# Picking out one of the crystals of space group Pnma that contain sulfur by its formation energy

Here we have 15 crystals of space group Pnma that contain sulfur, and we want the one whose formation energy is −0.9988 eV/atom, within 0.0800 eV/atom. We'll compute formation energy candidate by candidate with r2SCAN in VASP 6.6.1. Here is the mean nearest-neighbour distance of each candidate, from earlier calculations:

```
candidate	mean nearest-neighbour distance (Å)
CuAsS	2.270
LuScS3	2.588
NbTlS3	2.512
AuAsS	2.305
LaLuS3	2.688
CuAgS	2.319
ZnBiS	2.480
AgAsS	2.325
TaTlS3	2.511
BaZrS3	2.672
BiSI	2.796
Ba2CdS3	2.757
Ca3GeS	2.801
ZnAsS	2.322
Na2S	2.759
```

So to pick the next candidate, we lean on what earlier results show for crystals of space group Pnma that contain sulfur: those with a larger mean nearest-neighbour distance mostly have a lower formation energy.

We start with LaLuS3, and its formation energy comes out at −2.4578 eV/atom. Since the result is below the target, we pick ZnAsS with its smaller mean nearest-neighbour distance of 2.322 Å. That gives −0.3862 eV/atom. From a straight line through the last two results, the target sits at about 2.430 Å in mean nearest-neighbour distance. Nearest of the remaining candidates is ZnBiS (2.480 Å), which gives −0.3280 eV/atom. So ZnBiS took us further from the target, even though mean nearest-neighbour distance said otherwise. Mean nearest-neighbour distance is only a rough guide, and the search continues. Since the result is above the target, we pick BaZrS3 with its larger mean nearest-neighbour distance of 2.672 Å. That gives −2.1480 eV/atom. Fitting a straight line through the last two results, we'd want a mean nearest-neighbour distance of roughly 2.551 Å. LuScS3 comes closest among the rest at 2.588 Å. It gives −2.1441 eV/atom. Too low. Next is TaTlS3, whose mean nearest-neighbour distance is smaller at 2.511 Å, and it gives −0.9648 eV/atom. This crystal fits, and the search ends after six runs.